At which biaxial strain in its plane does the mean nearest-neighbour distance of TaSnSe2S2 (single layer) come to 2.5473 Å, within 0.0006 Å? This question is answered here with PBE calculations in VASP 6.6.1. Only the settings -1.6, -0.8, 0, +0.8 and +1.6 % were available for the runs.

I started with a run at 0 %, which gives 2.5419 Å. Physics gives a clear hint here: stretching a crystal usually moves its atoms apart. With the value too low, the next setting to try was +1.6 %, and it produced 2.5474 Å. This value is sufficiently close to the target, and so no further runs were needed. If one interpolates between the runs, the value of exactly 2.5473 Å would lie at about +1.571 %.